# Finding the shear strain between [100] and [001] that gives AlWS4 (Cmmm) a chosen maximum zone-centre phonon frequency without LO shift

Using VASP with PBEsol, runs at several values of the shear strain between [100] and [001] are made until the maximum zone-centre phonon frequency without LO shift of AlWS4 (Cmmm) is within 0.10 cm⁻¹ of 436.52 cm⁻¹. Runs are available only at the following settings: 0, +1.8, +3.6 and +5.4 %.

Starting at 0 %, the calculation gives 436.27 cm⁻¹. Since the first value, taken at one end of the available settings, was too low, the remaining candidates all lie on a single side. Next comes +3.6 %, and it gives 446.44 cm⁻¹.

The target sits between what 0 % and +3.6 % give, so the run at +1.8 % comes next and yields 436.56 cm⁻¹. That falls within the tolerance, which completes the search in three runs. An interpolation between the runs puts the point of exactly 436.52 cm⁻¹ at about +1.55 %.

Here is the full list of runs, kept in the order in which they were made.

| strain (%) | max. phonon at Γ, no LO shift (cm⁻¹) |
|---|---|
| 0 | 436.27 |
| 3.6 | 446.44 |
| 1.8 | 436.56 |